# Searching crystals of space group F-43m for a target density

Which of 11 crystals of space group F-43m has a density of 4.294 g/cm³, within 0.400 g/cm³? The density is calculated with PBE in VASP 6.6.1 for one candidate at a time. Already known for each candidate is the mean atomic mass, given in the following table.

| candidate | mean atomic mass (u) |
|---|---|
| TiAl4W | 57 |
| NaLiZr4O8 | 37 |
| RbSrLaWO6 | 59 |
| MgPt4Sn | 154 |
| MgTiTlAg | 96 |
| Sc2ZnN2F2 | 32 |
| CaAu5 | 171 |
| CsLiCrO4 | 37 |
| MgIn4CdO8 | 52 |
| Li5BiO | 37 |
| Li2AgSn | 60 |

Earlier results for crystals of space group F-43m show that those with a higher mean atomic mass mostly have a higher density, which guides the choice among these candidates.

The search starts with MgIn4CdO8, which gives 6.175 g/cm³. Since the result is too high, the next candidate has a lower mean atomic mass. This is Sc2ZnN2F2, at 32 u, and it gives 3.918 g/cm³. The crystal thus meets the target within the tolerance, and the search ended.